In this example we search among 10 crystals that contain silver. The goal is a volume per atom of 23.1 Å³, within 0.4 Å³. We run PET-OMat-S+D3(BJ) calculations in UPET 0.3.1, one candidate after another. The mean atomic mass does not need to be calculated. The table below gives it for every candidate.

```json
[
  {"candidate": "ScAgI4", "structure": "P2/m", "mean atomic mass (u)": 110.07},
  {"candidate": "LuAgSe2", "structure": "P2_12_12_1", "mean atomic mass (u)": 110.20},
  {"candidate": "LaAgSe2", "structure": "P2_12_12_1", "mean atomic mass (u)": 101.18},
  {"candidate": "ScAgSe2", "structure": "P2_12_12_1", "mean atomic mass (u)": 77.69},
  {"candidate": "LiGa2AgS4", "structure": "I-42m", "mean atomic mass (u)": 47.81},
  {"candidate": "Cs2AgBiCl6", "structure": "Fm-3m", "mean atomic mass (u)": 79.54},
  {"candidate": "InAgTeS", "structure": "I2_12_12_1", "mean atomic mass (u)": 95.59},
  {"candidate": "Ag2O3", "structure": "Fdd2", "mean atomic mass (u)": 52.75},
  {"candidate": "GaAgSeS", "structure": "I2_12_12_1", "mean atomic mass (u)": 72.16},
  {"candidate": "YAgSe2", "structure": "P2_12_12_1", "mean atomic mass (u)": 88.68}
]
```

For crystals that contain silver, a higher mean atomic mass mostly goes with a larger volume per atom. Earlier results show this. It helps us pick the next candidate.

Let us begin with Ag2O3. Its volume per atom is 12.5 Å³.

This result is too low. So we pick a crystal with a higher mean atomic mass. We choose YAgSe2, whose mean atomic mass is 88.68 u. It gives 23.8 Å³.

A straight line through the last two results puts the target at a mean atomic mass of about 86.45 u. Of the remaining candidates, Cs2AgBiCl6 comes nearest (79.54 u), and it gives 31.4 Å³.

The result for Cs2AgBiCl6 is a surprise. It lies further from the target, although the mean atomic mass suggested otherwise. The mean atomic mass is not the only factor. The search continues. The next candidate, GaAgSeS, has a lower mean atomic mass of 72.16 u, since the last result was too high. It gives 22.8 Å³.

That is a match. The crystal meets the target of 23.1 Å³, and the search ends after four runs.